Which of 14 crystals that contain nitrogen comes to a density of states near the Fermi level of 0.23 states/eV per atom, within 0.02 states/eV per atom, is found by calculating the candidates one after another with BLYP in Quantum ESPRESSO 7.5. The crystal structures used here had been relaxed beforehand with a different method, PBEsol. We already know the mean atomic mass of all candidates. The table lists it.

```
candidate   structure  mean atomic mass (u)
Nb2MoN3        I4/mmm                 53.96
TaN           WC type                 97.48
Al2In3Sb4N        R3m                 89.95
ZrHfN2         P4/mmm                 74.43
TiNb2MoN4        P3m1                 48.21
NbMoN2         P4/mmm                 54.22
NbN           WC type                 53.46
TiV2MoN4         P3m1                 37.72
TiRu2MoN4        P3m1                 50.25
Nb2CN            R-3m                 52.96
Nb2VN3         I4/mmm                 46.46
GaInAsN          Pmm2                 68.37
Zr2TiMoN4        P3m1                 47.79
ZrNbN2         P4/mmm                 53.04
```

The choice of candidates is guided by what earlier results show for crystals that contain nitrogen: a higher mean atomic mass usually comes with a lower density of states near the Fermi level.

First in line is ZrNbN2, with a result of 0.46 states/eV per atom.

The last result lies above the target, which calls for a higher mean atomic mass. The candidate GaInAsN, at 68.37 u, yields 0.24 states/eV per atom.

This result is within the tolerance, and so this crystal is the answer to the search.